We ask which of 12 crystals of space group P3m1 has an elastic constant C11 of 103.02 GPa, within 10.00 GPa, and calculate the elastic constant C11 one candidate at a time with MACE-MPA-0 in MACE. The following table collects the mean nearest-neighbour distance of the candidates, taken from earlier calculations.

| candidate | mean nearest-neighbour distance (Å) |
|---|---|
| Fe2NiCu | 2.5298 |
| ZrHf2C2N | 2.2919 |
| InAuPdSn | 2.7827 |
| HfTiCN | 2.2099 |
| Ga4In4Sb3As5 | 2.6214 |
| ZnBeCdSe3 | 2.3965 |
| Ga3SbAs4 | 2.5294 |
| NiCuIr | 2.5382 |
| In6AsP2N3 | 2.3131 |
| HfNb2V3N6 | 2.1272 |
| TiMnAsP | 2.4474 |
| GeSiC2 | 1.9353 |

Earlier results for crystals of space group P3m1 show that those with a larger mean nearest-neighbour distance mostly have a lower elastic constant C11. This guides the choice of candidates.

HfNb2V3N6 comes first and gives 379.99 GPa.

Since the value lies above the target, we choose a larger mean nearest-neighbour distance and calculate Ga3SbAs4 (2.5294 Å), which gives 84.97 GPa.

Too low. The next candidate, TiMnAsP, has a smaller mean nearest-neighbour distance (2.4474 Å) and yields 99.58 GPa.

That matches the target of 103.02 GPa, and the search stops after three runs.